The question is which biaxial strain in the (001) plane brings the density of SrO2 (Cmcm) to 3.77 g/cm³, within 0.01 g/cm³. Calculations with PBEsol in the unnamed plane-wave code answer it. The available settings are -1, 0, +1 and +2 %. No others can be run.

The first run, at 0 %, gives 3.89 g/cm³.

So far the result is too high. Since stretching a crystal usually lowers its density, the next setting is +2 %. It gave 3.77 g/cm³. This is close enough to 3.77 g/cm³. The search is complete.